The question addressed here is which of 14 crystals of space group Fd-3m reaches a formation energy of -1.6175 eV/atom, allowing a deviation of 0.1000 eV/atom. Candidates were calculated singly with MACE-MPA-0 in MACE. The table below gives, for each candidate, the mean nearest-neighbour distance obtained in earlier calculations.

\begin{tabular}{lr}
\hline
candidate & mean nearest-neighbour distance (Å) \\
\hline
NaBiSe2 & 3.0006 \\
Ta2C & 2.1725 \\
Ti2Bi2O7 & 2.0620 \\
Ta2Ge2O7 & 2.0715 \\
Hg2Os2O7 & 2.0356 \\
Lu2Ge2O7 & 1.9805 \\
ScAlN2 & 2.1290 \\
Lu2Zr2O7 & 2.1428 \\
LiIn & 2.9776 \\
Nb2Cd2O7 & 2.0779 \\
GeO2 & 1.7330 \\
CsAlO2 & 2.1861 \\
Cd2Bi2O7 & 2.1814 \\
KOs2S6 & 2.4491 \\
\hline
\end{tabular}

Within crystals of space group Fd-3m, the mean nearest-neighbour distance and the formation energy have mostly risen together in earlier results, those with a larger mean nearest-neighbour distance having a higher formation energy. The next candidate is chosen accordingly. The value obtained for Ta2C, the starting candidate, is -0.5401 eV/atom. As the result exceeds the target, the search moves to a smaller mean nearest-neighbour distance. The next candidate, GeO2 (1.7330 Å), yields -1.6856 eV/atom. This is the crystal that was looked for, and the search concludes after two runs.